### Density of Zr2Rh (I4/mcm) and the biaxial strain in the (001) plane required for a given value

At what biaxial strain in the (001) plane does the density of Zr2Rh (I4/mcm) reach 8.07 g/cm³, within 0.01 g/cm³? Calculations with r2SCAN in the unnamed code are used to answer this. Results can be obtained at -2.25, -1.5, -0.75 and 0 % and at no other setting.

At 0 %, the starting point, the result is 7.96 g/cm³. Given that stretching a crystal usually lowers its density, a value that is too low points towards -0.75 %. The run at that setting gives 8.01 g/cm³. Linear estimation from the last two runs suggests -1.65 %. Taking the nearest available setting, -1.5 %, one obtains 8.07 g/cm³. The result meets the target within the tolerance, and the search stops here, after three runs.